**Which of the crystals of space group P2_1 that contain nitrogen has the target mean nearest-neighbour distance?**

We look for a crystal with a mean nearest-neighbour distance of 1.960 Å, give or take 0.020 Å, among 12 crystals of space group P2_1 that contain nitrogen. The mean nearest-neighbour distance is computed for one candidate after another, with PET-OMat-S in UPET.

Below is the mean atomic mass for all candidates, known before the search starts.

| candidate | mean atomic mass (u) |
|---|---|
| ZrHfTi2N2 | 65.58 |
| SiGeN2O | 28.95 |
| Al2GaPN2 | 30.45 |
| Al2GaAsN2 | 37.77 |
| Mg2SiGeN4 | 25.67 |
| TiSiN2O | 23.99 |
| Ga3AsPN | 54.85 |
| AlGaInN3 | 42.26 |
| GaFe2N | 48.85 |
| Al2GaSbN2 | 45.58 |
| HfNbNO3 | 55.57 |
| Zn2SiGeN4 | 35.94 |

In earlier results for crystals of space group P2_1 that contain nitrogen, the ones whose mean atomic mass is higher mostly have a mean nearest-neighbour distance that is larger, so the mean atomic mass is a useful guide here.

The first candidate is HfNbNO3, and its mean nearest-neighbour distance comes out as 2.033 Å. The value lies above the target, and GaFe2N, whose mean atomic mass of 48.85 u is lower, is tried next. The result is 1.991 Å. A linear estimate based on the last two results gives a mean atomic mass of roughly 43.89 u. Among those left, AlGaInN3 is closest at 42.26 u. Its result is 1.960 Å. This crystal meets the requirement, which finishes the search after three runs.